### TeO3 (R-3c): finding the biaxial strain in the (11-20) plane that gives the wanted density

At what biaxial strain in the (11-20) plane does the density of TeO3 (R-3c) reach 6.29 g/cm³, within 0.02 g/cm³? We answer this with MACE-MPA-0 calculations in MACE. The calculations can be done at -4.5, -3, -1.5 and 0 %. No other settings are available.

The first try is at 0 %, and it gives 6.00 g/cm³.

With the value too low, we look to what we know: stretching a crystal usually lowers its density. This points to −1.5 %, which gives 6.14 g/cm³.

A straight line through the last two points meets the target at roughly −3.1 %. So we try −3 % next. The result is 6.28 g/cm³.

That is within the tolerance, so the search stops here.